Let's find which of 12 crystals of three elements reaches an effective hole mass of 0.5 mₑ, within 0.1 mₑ. The effective hole mass of each candidate comes from PBE in CP2K, one at a time. Before these calculations, the crystal structures had already been relaxed with r2SCAN. Each candidate's minimum direct gap is already known from earlier calculations, and the table shows them.

| candidate | minimum direct gap (eV) |
|---|---|
| SrGe6N8 (Imm2) | 3.276 |
| CaAl2C2 (P-3m1) | 1.883 |
| Zr3HfSe8 (P1) | 0.774 |
| Al2GaAs3 (Imm2) | 1.411 |
| Nb2Pb4O9 (P-3m1) | 2.528 |
| Sr2ZrO4 (I4/mmm) | 3.348 |
| Y2Mg3Sb4 (P-43m) | 1.419 |
| TiSi2O6 (C222) | 4.213 |
| HfSiC2 (P6_3mc) | 1.181 |
| Zr3GeO8 (Pmmm) | 1.291 |
| V2Zn3O8 (Cmce) | 2.772 |
| HfTi3O8 (P2) | 2.706 |

Among crystals of three elements, a larger minimum direct gap has mostly gone with a larger effective hole mass in earlier results, so we can use the minimum direct gap as a guide. First we calculate Y2Mg3Sb4. The result is 0.3 mₑ. Too low. We go to a larger minimum direct gap and take CaAl2C2, whose minimum direct gap is 1.883 eV. That gives 0.5 mₑ. So the answer is CaAl2C2, with 0.5 mₑ. It took two runs to get there.